Using VASP with PBEsol, the ionisation energy is calculated for candidates from 9 films with (001) faces, one at a time, until one reaches 6.424 eV within 0.090 eV. The band gap of each candidate is known from earlier calculations and is listed below.

| candidate | crystal structure | film | band gap (eV) |
|---|---|---|---|
| GeO2(001) | – | 7 Å, Ge at the surface | 0.59 |
| CdSb(001) | Pbca | 8.5 Å | 0.66 |
| HfGeO4(001) | I4_1/a | 7.8 Å | 3.68 |
| Bi2O3(001) | P-42_1c | 5.5 Å | 2.41 |
| Na4SnS4(001) | P-42_1c | 6.9 Å | 2.14 |
| NiWO4(001) | P2/c | 7.3 Å | 0.27 |
| TeO2(001) | P4_12_12 | 5.6 Å | 1.05 |
| HfSe2(001) | P2_1/c | 16.2 Å | 0.82 |
| BaCl2(001) | Pnma | 4.7 Å | 5.72 |

The choice is guided by earlier results for films with (001) faces, in which a larger band gap usually accompanies a higher ionisation energy. A first calculation, for HfSe2(001), returns 5.351 eV. This is too low, so a crystal with a larger band gap comes next: Bi2O3(001), whose band gap is 2.41 eV. It gives 6.453 eV. This meets the target of 6.424 eV to within tolerance, and the search among the crystals ends.